A prescribed lattice parameter a for GaIn5Se6 (single layer) and the share of Se replaced by Te required to reach it

The following question is considered: at which share of Se replaced by Te is a lattice parameter a of 4.1826 Å obtained for GaIn5Se6 (single layer), within 0.0100 Å? It is answered by calculations with PBEsol in GPAW. The settings open to calculation are restricted to 0, 16.7, 66.7, 83.3 and 100 %.

At 16.7 %, the first run yields 3.9911 Å.

This value is too low. Since a single run does not show in which direction to proceed, a second run is made at 66.7 %. It gives 4.1417 Å.

If the last two runs are joined by a straight line, the target is reached at about 80 %. The nearest setting that can be used is 83.3 %, where the value is 4.1814 Å.

This value lies within the tolerance of the target, so the search is concluded after three runs.